## Matching a target net spin moment per atom within a set of crystals that contain thallium

Among 11 crystals that contain thallium, one with a net spin moment per atom within 0.06 μB of 0.59 μB is sought. Calculations are performed with PBEsol in the unnamed plane-wave code for a single candidate at a time.

Values of the mean nearest-neighbour distance from earlier calculations are listed below for all candidates.

```
candidate    structure  mean nearest-neighbour distance (Å)
CeTl3F6          Fm-3m                                 2.50
MnTlCuN2         P-4m2                                 2.13
VTl2CS           P-6m2                                 2.45
ErTlSe2           R-3m                                 2.93
Ba2TlRuO6        Fm-3m                                 2.17
Tl2OsBr6         Fm-3m                                 2.71
DyZnTl        P6_3/mmc                                 2.88
GdZnTl        P6_3/mmc                                 2.88
Tl4MoPbCl12       R-3m                                 2.66
NbMnTlCo         F-43m                                 2.68
TiTlNi           P-62m                                 2.64
```

For crystals that contain thallium, earlier results indicate that the net spin moment per atom is mostly larger where the mean nearest-neighbour distance is larger. This trend is used to choose the next candidate.

Starting with GdZnTl, one obtains a net spin moment per atom of 2.45 μB. The value is above the target. A smaller mean nearest-neighbour distance is therefore sought, and Ba2TlRuO6 (2.17 Å) is calculated next, giving 0.30 μB. The value is below the target. A larger mean nearest-neighbour distance is therefore sought, and VTl2CS (2.45 Å) is calculated next, giving 0.16 μB. Against the expected tendency, VTl2CS gives a value further from the target. This shows that the mean nearest-neighbour distance alone does not determine the outcome, and the search proceeds. Since the result is too low, the search moves to a larger mean nearest-neighbour distance. The candidate TiTlNi, whose mean nearest-neighbour distance is 2.64 Å, gives 0.13 μB. The result for TiTlNi moved away from the target, contrary to the rule of thumb. The mean nearest-neighbour distance is evidently not the only factor, and the search continues. Since the result is too low, the search moves to a larger mean nearest-neighbour distance. The candidate NbMnTlCo, whose mean nearest-neighbour distance is 2.68 Å, gives 0.61 μB. The target is met by NbMnTlCo, whose calculated value is 0.61 μB.